# PtRh5B6 (R32): finding the biaxial strain in the (0001) plane that gives the wanted density

At what biaxial strain in the (0001) plane does the density of PtRh5B6 (R32) reach 10.614 g/cm³, within 0.004 g/cm³? We answer this with PBEsol calculations in VASP. Keep the available settings in mind. They are -1, -0.5, 0, +0.5 and +1 %, and nothing in between.

First run: at +1 %, we get 10.567 g/cm³.

The last value was too low. Since stretching a crystal usually lowers its density, the right move is toward +0.5 %. The result there is 10.591 g/cm³.

The linear estimate from the last two runs is about +0.02 %. The nearest setting is 0 %. There we get 10.615 g/cm³.

That falls within the tolerance. We are done after three runs.